We seek the pressure at which Sc12MnCoTe4 (P-62m) has a change in volume per atom of -8.566 %, to within 0.300 %. The change in volume per atom is calculated with SevenNet-l3i5 using SevenNet 0.13.0. Consider only 2, 4, 6 and 8 GPa, since runs at any other setting are not possible here.

The run at 4 GPa returns -4.827 %.

Too high. To learn which way to move, a second run follows at 8 GPa, giving -8.727 %.

The target is met at 8 GPa, where the calculation gives -8.727 %. This required two runs.

An interpolation between the calculated points places an exact -8.566 % at roughly 7.83 GPa.